**Films with (010) faces that contain silicon: search by work function**

Which of the 14 films with (010) faces that contain silicon has a work function of 4.440 eV, to within 0.020 eV? Calculations with PBEsol in VASP answer this, taking one candidate at a time. Known mean nearest-neighbour distance of the candidates (earlier calculations):

```
candidate         crystal structure                    film  mean nearest-neighbour distance (Å)
Co2Ni3Si5(010)                    –  8 Å, Co at the surface                                 2.29
ZrTiSi4(010)                   Amm2                   5.4 Å                                 2.51
Ta2W3MoSi3(010)                   –  9 Å, Mo at the surface                                 2.51
Ni3Pt2Si5(010)                    –  8 Å, Pt at the surface                                 2.32
CoNiSi2(010)                 Pmn2_1                  10.3 Å                                 2.26
CoNiSiGe(010)                P2_1/m                   9.8 Å                                 2.25
NiSi(010)                      Pmmn                   8.2 Å                                 2.30
W3Si5Ge(010)                     Cm                   4.6 Å                                 2.51
NiPdSi2(010)                   Pmmn                   6.6 Å                                 2.35
Ni2Pd3PtSi3(010)               Amm2                   5.3 Å                                 2.31
Ni3Pd2Si5(010)                    –  8 Å, Pd at the surface                                 2.32
PdPtSi(010)                    Amm2                   3.7 Å                                 2.34
HfPdSi(010)                    Pnma                   7.7 Å                                 2.52
WMo3Si8(010)                   Immm                  11.7 Å                                 2.54
```

Rule from earlier results, limited to films with (010) faces that contain silicon: a larger mean nearest-neighbour distance mostly goes with a smaller work function. This rule guides the choice.

Starting with NiPdSi2(010), the calculated work function is 4.848 eV. Too high. Next: HfPdSi(010), with a larger mean nearest-neighbour distance (2.52 Å). Result: 4.418 eV. Since the value lies below the target, ZrTiSi4(010) is chosen for its smaller mean nearest-neighbour distance of 2.51 Å. It yields 4.441 eV. The tolerance is met, and this crystal is the one looked for. The search took three runs.